# Finding the biaxial strain in the (010) plane at which CaZn3O4 (Amm2) reaches a target in-plane stress

The task is to find the biaxial strain in the (010) plane at which CaZn3O4 (Amm2) has an in-plane stress of -3.9 GPa, to within 0.4 GPa. Calculations with rigid-ion Morse, performed in LAMMPS 22 Jul 2025, provide the answer. Each run must use one of the following settings: -2, -1, +1 and +2 %.

We begin at +2 % and obtain 3.4 GPa. Because the current value is too high and more stretching needs more tensile stress, the setting is moved accordingly. The run at +1 % gives 1.8 GPa.

According to a straight line through the last two points, the target lies at roughly -2.6 %. At -2 %, the nearest available setting, the value is -3.8 GPa. This result lies within the tolerance of the target, and the search ends here.